Which of 16 crystals that contain germanium has a band gap of 4.3 eV, within 0.2 eV? To find out, the band gap is calculated with r2SCAN+D3(BJ)-ATM in the unnamed code for one candidate at a time. Each candidate has a volume per atom known from earlier calculations. These values appear in the following table.

| candidate | volume per atom (Å³) |
|---|---|
| Si2GeN4 (Imma) | 8.740 |
| ZrGeO4 (P2/c) | 12.218 |
| InGeTe3 (P-31m) | 32.221 |
| Zn2SiGeP4 (I-4) | 19.183 |
| Ge2CO6 (C222) | 12.936 |
| SiGe4Sn (P3m1) | 23.994 |
| SiGe5N8 (Pm) | 11.923 |
| Zr2SiGeO8 (I-4m2) | 11.318 |
| Pt8Si3Ge (P4/mmm) | 15.633 |
| Si4GeSnO12 (C2) | 13.174 |
| Mg2SiGeP4 (I-4) | 21.202 |
| MgGeAs2 (I-42d) | 24.358 |
| Ti2SiGeO8 (I-4m2) | 10.024 |
| HfTiGe2O8 (I-4) | 9.840 |
| Ga2SiGeO7 (Cm) | 10.927 |
| GaInGe2Te6 (P312) | 31.217 |

Within crystals that contain germanium, earlier results show the band gap mostly falling as the volume per atom rises, so that a larger volume per atom points to a smaller band gap. This guides the selection. The search starts with GaInGe2Te6. Its band gap is 0.5 eV. Being too low, the value points to a smaller volume per atom. Accordingly, Si4GeSnO12 (13.174 Å³) is calculated next, giving 4.5 eV. With this result inside the tolerance, the search among the crystals stops here.